We search 13 crystals of space group P3m1 for a band gap of 0.57 eV, within 0.07 eV, calculating one candidate after another with MS2 as implemented in GPAW. The table below summarizes what earlier calculations give for the mean nearest-neighbour distance of each candidate.

| candidate | mean nearest-neighbour distance (Å) |
|---|---|
| Al3AsP2 | 2.384 |
| AuSbS2 | 2.446 |
| Al2SbAs | 2.521 |
| MgBeSe2 | 2.318 |
| CuBiNF | 2.034 |
| In2SbAs | 2.686 |
| SrGaGeH | 2.135 |
| In3AsP2 | 2.566 |
| AlGeP | 2.378 |
| Ti2TaCu3 | 2.649 |
| Ga2InAsP2 | 2.437 |
| Al3As2P | 2.414 |
| Ga3AsP2 | 2.390 |

For crystals of space group P3m1, a larger mean nearest-neighbour distance has mostly gone along with a smaller band gap in earlier results. That trend guides which candidate to try. First up is Al3AsP2, which gives 1.72 eV. That is too high, so we turn to a crystal with a larger mean nearest-neighbour distance: Ti2TaCu3, whose mean nearest-neighbour distance is 2.649 Å. It gives 0.00 eV. A straight line through the last two results puts the target at a mean nearest-neighbour distance of about 2.561 Å. Of the remaining candidates, In3AsP2 (2.566 Å) comes closest, and it gives 0.58 eV. So this crystal is the one sought, found in three runs.